The question to be answered is at which biaxial strain in the (111) plane the density of InP (zinc blende) reaches 4.72 g/cm³, within 0.01 g/cm³. It is answered by calculations with PET-OMAD-S in UPET 0.3.1. Calculations can be carried out at the following settings only: -1.5, -0.75, 0, +0.75 and +1.5 %.

A starting value of 4.76 g/cm³ is obtained at 0 %. The next setting is fixed by the observation that stretching a crystal usually lowers its density. As the present value is too high, the run is made at +0.75 %. It gives 4.71 g/cm³.

This is within the tolerance, and the search is ended. If the results are interpolated, exactly 4.72 g/cm³ is expected at about +0.600 %.